Using B1WC in VASP 6.6.1, we calculate the minimum direct gap of 11 crystals of three elements one at a time until we find one at 3.1 eV, within 0.1 eV. The crystal structures were relaxed beforehand with HSE06, a different method from the one used for these values. The candidates and their known mean atomic mass are listed in the table.

| candidate | mean atomic mass (u) |
|---|---|
| GaAuS2 (I-42d) | 82.7 |
| GaCuS2 (R-3m) | 49.3 |
| SiGeO4 (P2_1) | 27.5 |
| ZrSiSe4 (I4_1/amd) | 72.5 |
| ScCuS2 (R-3m) | 43.2 |
| MgSn2S3 (Immm) | 59.7 |
| GaCuTe2 (I-42d) | 97.1 |
| MgPb2S3 (Immm) | 89.1 |
| GaBN2 (P-4m2) | 27.1 |
| VInO4 (I4_1/a) | 38.3 |
| LiGaS2 (I-42d) | 35.2 |

A useful guide comes from earlier results for crystals of three elements: where the mean atomic mass is higher, the minimum direct gap is mostly smaller. We started with GaAuS2, which gives 0.9 eV. That is too low, so the next candidate should have a lower mean atomic mass. We chose GaCuS2, whose mean atomic mass is 49.3 u, and it gives 2.5 eV. Drawing a straight line through the last two results, we expect the target at a mean atomic mass of roughly 36.8 u. VInO4, with 38.3 u, is the nearest remaining candidate and gives 3.2 eV. The result lies close enough to 3.1 eV, which makes this crystal the one we wanted. The search ended after three runs.